# Setting the minimum direct gap of BaSr2Ti3O9 (P-3m1) by varying the biaxial strain in the (0001) plane

At what biaxial strain in the (0001) plane does the minimum direct gap of BaSr2Ti3O9 (P-3m1) reach 1.93 eV, to within 0.02 eV? We answer this with PBEsol calculations in CP2K. Calculations are available only at 0, +0.75, +1.5 and +2.25 %, so the answer has to be one of these settings.

The search opens with a run at 0 %, which gives 2.00 eV. Too high at the outermost setting: the remaining candidates all lie on one side. Moving to +1.5 %, we obtain 1.90 eV. A straight line through the last two runs reaches the target at about +1.05 %. The nearest available setting is +0.75 %, which gives 1.98 eV. No available setting meets the tolerance. The neighbouring settings +0.75 % and +1.5 % bracket 1.93 eV, yet both miss it. +1.5 % comes closest, with 1.90 eV, and linear interpolation puts the target at roughly +1.22 %.